Which of 15 crystals of four elements has a band gap of 2.1 eV, within 0.1 eV? The band gap is calculated with rSCAN in VASP, one candidate at a time.

Below are the candidates with their mean nearest-neighbour distance, taken from earlier calculations.

```
candidate,mean nearest-neighbour distance (Å)
CaTi2PbO6 (P4/mmm),2.0937
LiTa2AgO6 (R3),1.9979
ZrSi3Ge2N8 (C2),1.7659
NbPbNO2 (P4/mmm),2.1877
AlGaBiN (Pmm2),2.1618
CdHgTeSe (P3m1),2.7138
NbCrCN (P3m1),2.1032
Ti3GeSnC3 (P4/mmm),2.2639
NbMnAlCo (F-43m),2.5553
BaZrAl2O6 (P4/mmm),1.9953
La2Au2GePb (P3m1),2.9186
Nb4Cr4CN3 (Amm2),2.0760
Ba2TaAlO6 (P4/mmm),2.1372
Si2GeSnO8 (P1),1.6867
CuAuSnBi (P3m1),2.7095
```

We rely on a trend seen in crystals of four elements. There, the band gap is mostly smaller when the mean nearest-neighbour distance is larger. The trend applies only to crystals of four elements.

The search begins with CuAuSnBi. The result is 0.0 eV.

Below target. We move to a smaller mean nearest-neighbour distance and calculate Ba2TaAlO6, at 2.1372 Å. This gives 1.2 eV.

A straight line through the two latest results hits the target at a mean nearest-neighbour distance of roughly 1.7080 Å. The best match left is Si2GeSnO8 with 1.6867 Å. Its value is 3.7 eV.

A straight line through the last two results puts the target at a mean nearest-neighbour distance of about 1.9750 Å. Of the remaining candidates, BaZrAl2O6 comes nearest, at 1.9953 Å. It gives 2.1 eV.

This crystal is the one we were looking for. The search ends after four runs.